**ScN (rock salt): the biaxial strain in the (110) plane required for a given volume per atom**

It was to be found at which biaxial strain in the (110) plane the volume per atom of ScN (rock salt) comes to 11.166 Å³, within 0.020 Å³. For this, calculations were run with OFR2 in VASP 6.6.1. The settings at which runs are possible are limited to -0.75, 0, +0.75 and +1.5 %.

The search was started at +1.5 %, where 11.551 Å³ was obtained. The run so far gave a value that is too high, and stretching a crystal usually gives it more volume. This points towards 0 %, which was run next and gave 11.285 Å³. By a linear estimate through the last two runs, about -0.67 % would be needed. At -0.75 %, the nearest setting available, 11.156 Å³ was obtained. This lies within the tolerance, and the search was stopped after three runs.